## Setting the minimum direct gap of CdCl2 (R-3m) through the choice of number of layers

Which number of layers gives CdCl2 (R-3m) a minimum direct gap of 4.934 eV, within 0.020 eV? Runs with HSE06@PBE in GPAW settle it. The calculations use structures relaxed previously with PBE+D3(BJ). Runs can be done only at 1, 2, 3 and 5 layers.

The run at 1 layer comes first and returns 5.246 eV. The first run used an end setting of the range and its result was too high, so only settings on one side remain. The next is 3 layers, which gives 4.944 eV. The result is close enough to 4.934 eV, and the search ends here.